**Finding a wanted Young's modulus among crystals of space group P4mm that contain arsenic**

The question is which of 10 crystals of space group P4mm that contain arsenic has a Young's modulus of 40 GPa, within 4 GPa. I calculated the Young's modulus for one candidate at a time, with PET-OMAD-S in UPET 0.3.1.

Each candidate's volume per atom is known from earlier calculations, as follows:

| candidate | volume per atom (Å³) |
|---|---|
| Cu4SbAs | 14.8 |
| K2Ca2SbAs | 35.1 |
| KNaMg2As2 | 24.7 |
| TaVSi2As2 | 15.0 |
| CsSc2AsC | 28.4 |
| CsLuScAsC | 29.9 |
| YMg2AsC | 18.1 |
| Ca6As2Br3Cl3 | 27.5 |
| Ga2InAsP2 | 19.1 |
| Li2PbAsP | 21.0 |

Among crystals of space group P4mm that contain arsenic, a larger volume per atom mostly goes with a lower Young's modulus. That is what earlier results show. It guided my choice here.

I started with YMg2AsC, which gives 128 GPa. The value is too high. Next came KNaMg2As2, with a larger volume per atom of 24.7 Å³. That gives 42 GPa. So this is the crystal that meets 40 GPa.